The goal was to find, among 9 films that contain silicon, a crystal with an ionisation energy of 4.87 eV, give or take 0.07 eV. Candidates were calculated one by one with PBE in GPAW.

For each candidate, the band gap was known from previous calculations. These values are collected in the following table.

```
candidate       crystal structure                    film  band gap (eV)
HfSiC2(10-10)              P6_3mc                   8.8 Å            0.5
SiSe2(110)                  I-42d                  12.1 Å            2.0
SiC(110)              zinc blende        14.0 Å, H-capped            1.7
Si2Sn(11-20)                P-3m1         8.3 Å, H-capped            1.3
SiSn(001)                    Pmma         6.1 Å, H-capped            1.0
Si2Ge3O10(001)                  –  7 Å, Si at the surface            0.6
SiGeSn2(11-20)                R3m         6.5 Å, H-capped            1.2
Si3Sn(10-10)                P-3m1        10.5 Å, H-capped            0.3
Si5Ge2C(100)                  I-4                  13.2 Å            0.4
```

The choice of candidates drew on a pattern seen earlier in films that contain silicon: where the band gap was larger, the ionisation energy was mostly higher as well.

The search began with Si2Ge3O10(001), which gave 7.56 eV.

With the result too high, the next pick was Si3Sn(10-10), whose band gap was smaller at 0.3 eV. It gave 4.26 eV.

A linear estimate from the last two results pointed to a band gap of roughly 0.4 eV. The closest candidate left was Si5Ge2C(100) (0.4 eV), which gave 4.85 eV.

The match was close enough to 4.87 eV, and the search among the crystals ended with this one.